The question is at which biaxial strain in the (010) plane the volume per atom of MnFeNiPt (Pmmm) reaches 13.17 Å³, within 0.01 Å³. Calculations with PBE in GPAW answer it. The available settings are limited to 0, +0.8, +1.6 and +2.4 %.

The first run is at 0 %. It gives 13.13 Å³.

The last value was too low. It is known that stretching a crystal usually gives it more volume. We therefore try +0.8 %. With this setting the result is 13.19 Å³.

The settings 0 % and +0.8 % are neighbours. The target of 13.17 Å³ lies between their results. Neither result is within the tolerance. The closer one comes from +0.8 %, with 13.19 Å³. A straight line between the two results reaches the target at about +0.53 %.